The aim is to find the biaxial strain in the (001) plane at which Nb (bcc) has a basal-plane Drude plasma energy of 9.287 eV within 0.020 eV, using optB86b-vdW calculations in VASP 6.6.1. The geometries come from a prior relaxation with PBEsol. Runs are available only at -1.5, -0.75, +0.75 and +1.5 %.

At +1.5 %, the starting point, the result is 9.144 eV. A run at one limit of the range gave a value that is too low. The search can only move inward from there. Next comes −0.75 %, with a result of 9.477 eV.

A straight line through the last two runs reaches the target at about +0.53 %. The nearest available setting, +0.75 %, gives 9.275 eV. With 9.275 eV at +0.75 %, the target of 9.287 eV is reached after three runs.